### Finding the biaxial strain in the (001) plane that gives Cs2BrCl (P4/mmm) a target volume per atom

Target: a volume per atom of 35.41 Å³ for Cs2BrCl (P4/mmm), give or take 0.20 Å³. The setting to find is the biaxial strain in the (001) plane. Calculations are done with PBEsol in CP2K 2026.2. The available settings are -3, -1.5, 0, +1.5 and +3 %. There are no runs at any other setting.

The first run is at +1.5 % and gives 37.93 Å³. We know that stretching a crystal usually gives it more volume. With the current value too high, that points to 0 %, and the run there gives 37.04 Å³. A straight line through the last two runs reaches the target at about -2.7 %. The nearest available setting is -3 %, which gives 35.40 Å³. That is close enough to 35.41 Å³, within the tolerance, so the search ends after three runs.

All runs so far, in the sequence in which they were made, are collected below.

```
strain (%)	volume per atom (Å³)
1.5	37.93
0	37.04
-3	35.40
```